We have 11 crystals of space group Immm that contain gallium and want one with a lattice parameter b of 4.27 Å, give or take 0.07 Å. The lattice parameter b is obtained from PET-OMat-S calculations in UPET, for one candidate after another. As a guide, the following table lists the mean atomic mass of each candidate, which is known beforehand.

\begin{tabular}{lr}
\hline
candidate & mean atomic mass (u) \\
\hline
Ga4Te3S3 & 75.8 \\
AlGa2N3 & 34.7 \\
Ga4Mo & 75.0 \\
Ga4W & 92.5 \\
GaIn2As2P & 80.0 \\
Ca3Ga8 & 61.6 \\
Ga2InN3 & 49.4 \\
ScGa2N3 & 37.7 \\
GaSb & 95.7 \\
Y3Ga8 & 75.0 \\
Al2GaInTe3Se & 87.5 \\
\hline
\end{tabular}

Earlier results for crystals of space group Immm that contain gallium show that those with a higher mean atomic mass mostly have a larger lattice parameter b. This guides the choice of the next candidate.

1. Our first choice is Ga4Te3S3. Its lattice parameter b is 5.66 Å.
2. That is too high, so next we take a crystal with a lower mean atomic mass: ScGa2N3, whose mean atomic mass is 37.7 u. It gives 4.47 Å.
3. The result lies above the target. We therefore move to AlGa2N3, with a lower mean atomic mass of 34.7 u, and obtain 4.21 Å.

This result is within the tolerance of the target value, so the search stops, having needed three runs.